### Finding a crystal with the right elastic constant C44 among crystals that contain bromine

Let's find a crystal among 11 crystals that contain bromine whose elastic constant C44 is 11 GPa, within 1 GPa. We run GPAW 26.7.0 with PBE+D3(BJ) on one candidate at a time. Here is the volume per atom for each candidate, known from earlier calculations:

| candidate | structure | volume per atom (Å³) |
|---|---|---|
| TiPbBr6 | R3 | 31.713 |
| KBr | rock salt | 35.126 |
| TiPBr | P3m1 | 20.749 |
| MoAsBr | R3m | 19.747 |
| CdBr2 | R-3m | 28.996 |
| CdHgI2Br2 | P-4m2 | 36.696 |
| HgIBr | P-4m2 | 36.814 |
| ZrAsBr | P3m1 | 25.279 |
| Mg2AsBr | R3m | 27.902 |
| CuBr | wurtzite | 22.460 |
| Mg2PBr | R3m | 26.468 |

We can use a trend from earlier results: among crystals that contain bromine, when the volume per atom goes up, the elastic constant C44 mostly goes down. So when the elastic constant C44 should be lower, we pick a candidate whose volume per atom is larger.

We begin with Mg2AsBr. The calculation gives 9 GPa. With the value below the target, ZrAsBr is tried next for its smaller volume per atom of 25.279 Å³. The result is 12 GPa. So this crystal is the one we wanted, and we are done.